For GaBSbAs (R3m), the question is which pressure brings the lattice parameter a to 3.2173 Å within 0.0040 Å. Calculations with LDA in VASP were used to find out. The calculations were limited to the settings 0, 2.5, 5 and 7.5 GPa. Any answer therefore refers to one of these values rather than to a point in between.

The search began with a run at 0 GPa, giving 3.2691 Å.

It is known that pressure usually shortens the lattice parameters. As the result up to this point was too high, this pointed towards 2.5 GPa, which gave 3.2420 Å.

The last two runs, joined by a straight line, point to about 4.8 GPa. At 5 GPa, the closest setting to that, the value is 3.2175 Å.

This lies close enough to the target of 3.2173 Å, and the search was therefore stopped after three runs.

For reference, every run is summarised in the following table in the order it was performed.

| pressure (GPa) | a (Å) |
|---|---|
| 0 | 3.2691 |
| 2.5 | 3.2420 |
| 5 | 3.2175 |